The aim is to find, among 13 crystals of three elements, a crystal whose density is 13.07 g/cm³ within 0.40 g/cm³. Each candidate is calculated in turn with MACE-MPA-0 in MACE. The known mean atomic masses of the candidates are listed below.

| candidate | structure | mean atomic mass (u) |
|---|---|---|
| Ta3Co2Cu | P4/mmm | 121 |
| NaAsF6 | R-3 | 26 |
| ErTaO4 | I-4m2 | 69 |
| Y2CdS4 | spinel | 60 |
| SrZrO3 | cubic perovskite | 45 |
| Al2GaAs3 | Imm2 | 58 |
| FeMoB8 | C2/m | 24 |
| InPt2As | Pmn2_1 | 145 |
| LiAg2Sn | Heusler | 85 |
| Mn6PdIr | P-6m2 | 79 |
| MgZrO3 | R3c | 33 |
| InAlN2 | R3m | 42 |
| GaWP | C2 | 95 |

The choice rests on earlier results for crystals of three elements, in which a higher mean atomic mass mostly comes with a higher density. First up is SrZrO3, with a result of 5.10 g/cm³. Too low, so the search moves to a higher mean atomic mass. InPt2As, at 145 u, gives 13.04 g/cm³. This crystal meets the target within the tolerance, which ends the search.